Calculations with r2SCAN in VASP are used to identify which of 11 crystals that contain tin reaches a maximum atomic spin moment of 1.472 μB, within 0.100 μB, by taking the candidates one at a time. The mean nearest-neighbour distance of every candidate is already known from earlier calculations, as the following table shows.

| candidate | structure | mean nearest-neighbour distance (Å) |
|---|---|---|
| TiCo2SnO6 | R3 | 1.97 |
| InNi3Cu3Sn | Pmm2 | 2.43 |
| CoSnO3 | R-3 | 2.04 |
| MnPt2Sn | Heusler | 2.78 |
| Fe2SnPb3 | Fmm2 | 2.87 |
| In2CuSnO6 | P-6m2 | 2.01 |
| Sr2RuSnO6 | I4/m | 2.12 |
| In2CoAu4Sn | Pmm2 | 2.74 |
| MnAg2Sn | Heusler | 2.88 |
| Ba2RuSnO6 | P4/mmm | 2.20 |
| VSnO4 | Cmmm | 1.95 |

Since earlier results for crystals that contain tin show that a larger mean nearest-neighbour distance mostly goes with a larger maximum atomic spin moment, the mean nearest-neighbour distance of each candidate serves as a guide in choosing which one to try.

The search begins with VSnO4, which yields 1.025 μB.

The result falls short of the target. We therefore choose Sr2RuSnO6, with its larger mean nearest-neighbour distance of 2.12 Å, and the calculation gives 1.499 μB.

This crystal is therefore the one the search was looking for.